The question here is which of 12 sheets that contain tin reaches a minimum direct gap of 2.025 eV, within 0.100 eV. Candidates are calculated one after the other with r2SCAN+rVV10, using VASP. Previous calculations provide the mean nearest-neighbour distance of each candidate. They are summarised in the table below.

```
candidate,form,mean nearest-neighbour distance (Å)
SnPb3O4,single layer,2.241
SnPbTe2,2 layers,2.949
SnTe,2 layers,2.956
GeSnS3,2 layers,2.292
SnSb2Te4,2 layers,3.058
SnPS3,2 layers,2.201
Sn2SeS3,2 layers,2.592
PtSnSe2S2,3 layers,2.468
GeSnSeS,single layer,2.512
HfSnO3,single layer,2.088
NbSn2BiO6,single layer,2.065
Sc2SnSe4,single layer,2.671
```

Among sheets that contain tin, earlier results suggest that the minimum direct gap mostly falls as the mean nearest-neighbour distance rises. The search uses this to choose the next candidate. First, HfSnO3 is calculated. Its minimum direct gap is 4.258 eV. That is above the target. The next candidate therefore has a larger mean nearest-neighbour distance: Sc2SnSe4, at 2.671 Å, which gives 1.033 eV. A linear estimate from the last two results places the target near a mean nearest-neighbour distance of 2.492 Å. The closest remaining candidate is GeSnSeS, at 2.512 Å. It gives 1.563 eV. Drawing a straight line through the last two points gives a mean nearest-neighbour distance of roughly 2.373 Å for the target, and the nearest remaining candidate, GeSnS3 (2.292 Å), yields 1.881 eV. By a linear estimate from the last two results, the target corresponds to a mean nearest-neighbour distance near 2.192 Å. The closest remaining candidate is SnPS3 (2.201 Å), which yields 2.051 eV. This crystal fits the search, and no further candidates are needed.